# Finding the right biaxial strain in the (0001) plane for a chosen minimum direct gap in Al3Ga4P7 (R3m)

At which biaxial strain in the (0001) plane does the minimum direct gap of Al3Ga4P7 (R3m) reach 1.829 eV, to within 0.030 eV? Calculations with PBE+D3 in CP2K can answer that. The atoms sit where a prior relaxation with PBE placed them. Here the choice is restricted: a run can be set up at -1, 0, +1 and +2 %, but nowhere else.

A first calculation is made at 0 %. It returns 1.724 eV.

The value is below the target. With a single point the direction is unclear, so the next run is at -1 %, giving 1.849 eV. This lands close enough to the target of 1.829 eV, and the search stops there.